The question is at which biaxial strain in the (001) plane the strain normal to the plane of FeNiSeS (Pmm2) reaches −2.1 %, within 0.2 %, and rev-vdW-DF2 calculations in VASP are used to find it. The calculations can only be done at -2, -1, +1 and +2 %, not at values in between.

The search begins at +1 %, which gives −1.0 %.

At this point the result is too high. We know that a crystal that is stretched in a plane usually gets thinner across it, so the search moves to +2 %, and that run gives −2.0 %.

The result is within the tolerance, which ends the search after two runs.